Finding the biaxial strain in the (110) plane at which Sr2ZrTi2SnPb2O12 (I4mm) has the desired density

The question is at which biaxial strain in the (110) plane the density of Sr2ZrTi2SnPb2O12 (I4mm) reaches 7.040 g/cm³, within 0.010 g/cm³. I answered it with PBEsol calculations in VASP. Runs are restricted to the following settings: -3, -2, -1 and 0 %.

The first run is at 0 % and gives 6.947 g/cm³. So far the value is too low. The next setting follows from the fact that stretching a crystal usually lowers its density, which points to -2 %. Its result is 7.131 g/cm³. A straight line through the last two runs reaches the target at about -1.0 %. The nearest available setting is -1 %, which gives 7.037 g/cm³. The value is acceptably close to 7.040 g/cm³, so no further runs are needed.

All runs mentioned so far are collected below in the order they were run.

| strain (%) | density (g/cm³) |
|---|---|
| 0 | 6.947 |
| -2 | 7.131 |
| -1 | 7.037 |